We look for a crystal among 11 crystals that contain gallium whose elastic constant C13 is 104.1 GPa, within 3.0 GPa. The elastic constant C13 is calculated with SevenNet-0, using SevenNet 0.13.0, for one candidate after the other. From earlier calculations, the candidates have the following values of mean nearest-neighbour distance.

```
candidate           mean nearest-neighbour distance (Å)
AlGa2Sb2As (I-4m2)                               2.7759
AlGa3In2Sb6 (P3m1)                               2.7308
LaGaCd (P-6m2)                                   2.9779
YGa2InN4 (P-42m)                                 2.0663
MgScGaC2 (P-4m2)                                 2.2909
Sc2GaInS6 (R3)                                   2.5165
AlGa3O6 (R3)                                     1.9262
HfZn3Ga3 (R-3m)                                  2.8032
GaIn4AsP4 (R3m)                                  2.5254
Al2Ga5SbAs6 (R3m)                                2.4898
AlGa3In2P6 (P3m1)                                2.4200
```

For crystals that contain gallium, a larger mean nearest-neighbour distance has mostly gone together with a lower elastic constant C13 in earlier results, and this helps us decide which candidate to try.

First, we calculate Al2Ga5SbAs6. The result is 35.2 GPa.

Since the result is below the target, we look for a smaller mean nearest-neighbour distance. AlGa3O6, at 1.9262 Å, gives 120.8 GPa.

Drawing a straight line through the previous two points, the target should be near a mean nearest-neighbour distance of 2.0362 Å. The nearest remaining candidate is YGa2InN4, at 2.0663 Å, which gives 104.4 GPa.

That is close enough to 104.1 GPa, and the search among the crystals is complete.